In this section, the biaxial strain in the (001) plane was sought at which the volume per atom of Te (Pm-3m) reached 30.930 Å³ to within 0.090 Å³. The runs were made with LDA in GPAW 26.7.0. No settings other than -2, -1, 0, +1 and +2 % could be used for the runs.

The first run, at 0 %, gave 30.468 Å³. So far the result had been too low. It is known that stretching a crystal usually gives it more volume. The search therefore moved to +1 %, and this gave 30.890 Å³. This lay within the tolerance of the target, and the search ended there after two runs.